Question: at which biaxial strain in the (001) plane does the in-plane stress of CaSn3Se2S2 (P4/mmm) come to 1.35 GPa, within 0.30 GPa? I answer it with PBEsol calculations in VASP. My choice is limited to -2, -1, +1 and +2 %.

Starting point -2 %. Result: -3.50 GPa.

Current result: too low. Because more stretching needs more tensile stress, the next setting is -1 %. It gives -1.64 GPa.

The last two points, joined by a straight line, put the target near +0.6 %. Closest available: +1 %. It gives 1.44 GPa.

That is within the tolerance, so I stop here.

I collect all runs in the table below, earliest first.

| strain (%) | in-plane stress (GPa) |
|---|---|
| -2 | -3.50 |
| -1 | -1.64 |
| 1 | 1.44 |